Using PBEsol in GPAW, I search for the biaxial strain in the (001) plane at which the in-plane stress of GaAgTeSe (Cc) equals 1.104 GPa, within 0.100 GPa. I can only run the calculation at the following settings: -2.4, -1.2, +1.2 and +2.4 %.

My first run is at -2.4 %. The result is -1.370 GPa. My result is too low at this point. Since more stretching needs more tensile stress, the next setting should be +1.2 %. It gives 0.610 GPa. A linear estimate based on the last two runs gives about +2.1 %. Since +2.4 % is the nearest setting available, I run it and find 1.168 GPa. That meets the tolerance, and the search is complete.